**Finding the biaxial strain in the (0001) plane at which TiMnO3 (R-3) reaches the wanted mean nearest-neighbour distance**

Using PBEsol in GPAW 26.7.0, we search for the biaxial strain in the (0001) plane at which the mean nearest-neighbour distance of TiMnO3 (R-3) equals 1.9149 Å within 0.0010 Å. Only the settings -4.5, -3, -1.5 and 0 % are available for runs.

At 0 %, the first run gives 1.9253 Å. It is known that stretching a crystal usually moves its atoms apart. With the value too high, the next setting is -1.5 %, and it gives 1.9154 Å. That lies within tolerance of the target of 1.9149 Å. The search ends after two runs.